The band gap of ZnS (P6_3mc) and the biaxial strain in the (0001) plane that delivers it

Our target is a band gap of 3.282 eV for ZnS (P6_3mc), within 0.020 eV, and the setting to vary is the biaxial strain in the (0001) plane. Each run is an HSE06@PBE calculation in GPAW. Each structure had first been relaxed with PBEsol, a separate method from that used for the calculations themselves. The choice is limited, as the calculations can be carried out only at -1.6, -0.8, 0, +0.8 and +1.6 %.

The opening run is made at -0.8 % and returns 3.442 eV. Too high, then. Since one result says nothing about the direction of change, a further run follows at 0 %, producing 3.421 eV.

Since the last step helped but did not reach the target, the following run is further along, at +1.6 %, with a result of 3.238 eV. The target lies between the results at 0 % and +1.6 %, so the next run is at +0.8 %, between the two. It gives 3.343 eV. The target of 3.282 eV falls in the gap between two neighbouring settings, +0.8 % and +1.6 %, and neither result is within the tolerance. The search therefore stops with +1.6 % as the closest, at 3.238 eV. Drawing a straight line between the two results suggests the target would be met at about +1.26 %.